The task is to find the strain along [100] under uniaxial stress at which the band gap of Ta3N5 (Cmcm) reaches 1.52 eV, within 0.02 eV. Calculations with r2SCAN in VASP answer this. Calculations are available only at -3, -1.5, 0, +1.5 and +3 %.

The search starts at +3 %. The result is 1.43 eV.

A value that is too low came from the first run. That run used a setting at the end of the range. The remaining candidates all lie on one side. +1.5 % comes next. The result is 1.51 eV.

This is within the tolerance. The search ends here.